Among 13 crystals that contain molybdenum, which reaches a maximum zone-centre phonon frequency without LO shift of 514.03 cm⁻¹ to within 20.00 cm⁻¹? Unnamed-code calculations with PBEsol, one candidate at a time, will tell.

The mean atomic mass of each candidate is already known:

```
candidate     structure  mean atomic mass (u)
Mo3Si             Pm-3n                    79
Ti3MoSi4           Pmmm                    44
Zr2Mo2CN          I-4m2                    67
Zr3Mo3C2N4        P-3m1                    53
CoNiMo2            Pmmm                    77
Mo2Si3Ge           Amm2                    58
MoN             WC type                    55
HfMoCN             P3m1                    75
Co2Mo       cubic Laves                    71
Al5AgWMo         P4/mmm                    65
NiMoO4             Cmcm                    36
Ti3Mo5            Im-3m                    78
VMoN2             P-6m2                    44
```

Earlier results for crystals that contain molybdenum show that those with a higher mean atomic mass mostly have a lower maximum zone-centre phonon frequency without LO shift. This guides the choice of candidates.

First run: Al5AgWMo, giving 357.01 cm⁻¹. The result is below the target. We move to a lower mean atomic mass and take Zr3Mo3C2N4 (53 u), which gives 612.45 cm⁻¹. A straight line through the last two results gives a target mean atomic mass of about 58 u. Mo2Si3Ge, at 58 u, is the closest one left and yields 408.61 cm⁻¹. Linear estimate: mean atomic mass ≈ 55 u. Closest remaining candidate: MoN, at 55 u. Result: 509.18 cm⁻¹. It meets the target 514.03 cm⁻¹, and the search ends with this crystal.